The task is to find the biaxial strain in the (010) plane at which Fe2NiPt (Pmmm) has a mean nearest-neighbour distance of 2.552 Å, within 0.002 Å. Calculations with PET-OMat-S, run in UPET, provide the answer. The available runs cover 0, +1.5, +3 and +4.5 % and nothing in between.

The search opens at 0 %, where the result is 2.520 Å. It is known that stretching a crystal usually moves its atoms apart. With the current value too low, the search moves to +3 % and obtains 2.546 Å.

The value moved toward the target without reaching it. Going further on, to +4.5 %, gives 2.551 Å. This result falls inside the tolerance, and the search stops here.

For reference, the runs appear below in the sequence in which they were made.

```
strain (%)	mean nearest-neighbour distance (Å)
0	2.520
3	2.546
4.5	2.551
```